I searched 10 crystals of space group P4/nmm for an effective hole mass of 0.37 mₑ, allowing 0.04 mₑ either way, calculating one candidate at a time with r2SCAN in VASP.

Each candidate's minimum direct gap is known from earlier calculations and is given in the following table.

```
candidate    minimum direct gap (eV)
TlAgTe                          1.25
CaHfN2                          2.23
CaClF                           6.30
HfPbN2                          1.00
SrAgSCl                         1.67
CsSnP                           1.23
Na2InH4BrO4                     3.93
LaCuSeO                         1.87
CsMgBi                          1.06
YScN2                           0.46
```

Among crystals of space group P4/nmm, the earlier calculations mostly pair a larger minimum direct gap with a larger effective hole mass. I applied this rule only to crystals of space group P4/nmm when choosing the next candidate.

1. For the first candidate, CaClF, I obtained 7.05 mₑ.
2. That is too high, so I moved to a crystal with a smaller minimum direct gap: YScN2, at 0.46 eV. It gave 0.37 mₑ.

The value is close enough to 0.37 mₑ, so this crystal is the one I wanted, found after two runs.